Search among crystals that contain platinum for a given density of states near the Fermi level

Goal: a density of states near the Fermi level of 0.26 states/eV per atom, within 0.02 states/eV per atom, among 11 crystals that contain platinum. One candidate per run, calculated with AM05 in Elk 10.4.9. Structure relaxation was done separately, with r2SCAN. The mean atomic mass is available for all candidates beforehand:

| candidate | structure | mean atomic mass (u) |
|---|---|---|
| NbPtRu2 | P4/mmm | 122.5 |
| BaPtSi3 | I4mm | 83.3 |
| LiPtSi | half-Heusler | 76.7 |
| NbPtMo2 | P4/mmm | 120.0 |
| ZnPtSi | half-Heusler | 96.2 |
| KPtF3 | cubic perovskite | 58.2 |
| HgPtSi | half-Heusler | 141.3 |
| NbPtRh2 | P4/mmm | 123.5 |
| Pt2Ge | P6_3/mmc | 154.3 |
| CdPtSi | half-Heusler | 111.9 |
| PdPtSi2 | P2_1/m | 89.4 |

Earlier results for crystals that contain platinum indicate that those with a higher mean atomic mass mostly have a higher density of states near the Fermi level, and the search uses this. Run 1: HgPtSi, giving 0.48 states/eV per atom. This is too high, so the next candidate has a lower mean atomic mass: CdPtSi, with 111.9 u. It gives 0.42 states/eV per atom. The result lies above the target, so the search moves to a lower mean atomic mass. PdPtSi2, at 89.4 u, gives 0.24 states/eV per atom. PdPtSi2 meets the target with 0.24 states/eV per atom.